## Search among crystals of space group P6_3/mmc for a given maximum zone-centre phonon frequency without LO shift

Of 10 crystals of space group P6_3/mmc, one with a maximum zone-centre phonon frequency without LO shift of 182.8 cm⁻¹, within 20.0 cm⁻¹, is sought. Each candidate is calculated in turn with PW91 in SIESTA. For each candidate, the volume per atom is already available from earlier calculations:

| candidate | volume per atom (Å³) |
|---|---|
| ScInO3 | 13.275 |
| Na3As | 25.676 |
| GaInO3 | 12.171 |
| ScN | 13.557 |
| AlInO3 | 11.382 |
| InAu2 | 19.604 |
| Na3Bi | 31.775 |
| KLiTe2 | 36.148 |
| Na3P | 23.903 |
| Li2MgSb | 22.853 |

Among crystals of space group P6_3/mmc, a larger volume per atom has mostly gone with a lower maximum zone-centre phonon frequency without LO shift in earlier results. The choice of candidate follows this trend.

1. First candidate: GaInO3, with a maximum zone-centre phonon frequency without LO shift of 633.4 cm⁻¹.
2. Too high, so a crystal with a larger volume per atom is next: Na3Bi, with volume per atom 31.775 Å³. It gives 181.8 cm⁻¹.

This crystal is the one sought, and the search ends.